The goal is a mean nearest-neighbour distance of 2.312 Å for MnZnS2 (Cm), within 0.001 Å. We change the biaxial strain in the (001) plane and calculate the mean nearest-neighbour distance with PBEsol, using VASP 6.6.1. Only the settings -0.75, 0, +0.75 and +1.5 % can be used for the runs.

The search starts at 0 %, with a result of 2.309 Å.

So far the result is too low. We use a known fact here: stretching a crystal usually moves its atoms apart. This points to +0.75 %, which gives 2.316 Å. The search ends without a match. The results for 0 % and +0.75 % enclose 2.312 Å, but both miss the tolerance. We report 0 %, which gives 2.309 Å. A straight line between the two points gives roughly +0.32 %.